Calculations with VASP 6.6.1, using r2SCAN, are employed to determine the share of C replaced by B at which the lattice parameter c of MgCN2 (P6_3/mmc) equals 9.507 Å to within 0.008 Å. Calculations are, however, available only at 0, 5.56, 12.5 and 25 %, so the answer must be drawn from these settings alone.

Starting at 25 %, one obtains 9.581 Å. 12.5 % is taken next, because the first run, made at the outermost setting, returned a value that was too high and so left only one direction open. The value at 12.5 % is 9.502 Å. The target of 9.507 Å is thereby met to within the tolerance, and the search stops here.